## Reaching a target lattice parameter a in CaAl2 (cubic Laves) by varying the pressure

We want the pressure at which CaAl2 (cubic Laves) has a lattice parameter a of 7.9357 Å. A deviation of up to 0.0030 Å is acceptable. The calculations use LAK in VASP. Only the settings 0, 0.5, 1 and 2 GPa are open to us.

First run: at 0 GPa, the result is 7.9722 Å. At this point the value is too high. A known fact helps here: pressure usually shortens the lattice parameters. It points the search toward 0.5 GPa. The value for 0.5 GPa is 7.9544 Å. Fitting a straight line to the last two runs gives about 1.03 GPa. So the next run is at 1 GPa. It gives 7.9375 Å. This falls within the tolerance. No further runs are needed.